Target: a net spin moment per atom of 0.659 μB, within 0.060 μB. Candidates: 10 films that contain chromium. Method: PBE in VASP 6.6.1, one candidate at a time. Earlier calculations give the mean nearest-neighbour distance of every candidate. The values are listed below.

```
candidate,crystal structure,film,mean nearest-neighbour distance (Å)
MnCrSe2(10-10),P-3m1,13.2 Å,2.61
MnCrTe2(11-20),P-3m1,4.2 Å,2.74
CrN(11-20),WC type,8.0 Å,1.97
VCrO4(110),I4_1md,9.1 Å,1.80
NaCrSe2(11-20),R-3m,3.8 Å,2.54
VCrNi4(010),–,"7 Å, Cr at the surface",2.46
CrSi(001),P2_13,4.6 Å,2.26
CrSb2(101),I4/mcm,8.6 Å,2.75
Cr3Sb2As(10-10),–,"10 Å, As at the surface",2.66
CrO2(100),P4_2/mnm,8.9 Å,1.84
```

The search relies on a rule for films that contain chromium. From earlier results, those with a larger mean nearest-neighbour distance mostly show a larger net spin moment per atom.

We start with VCrO4(110). It gives 0.500 μB. This falls short. The next candidate, CrO2(100), has a larger mean nearest-neighbour distance of 1.84 Å. Its result is 0.667 μB. The target is met by CrO2(100), with 0.667 μB, after two runs.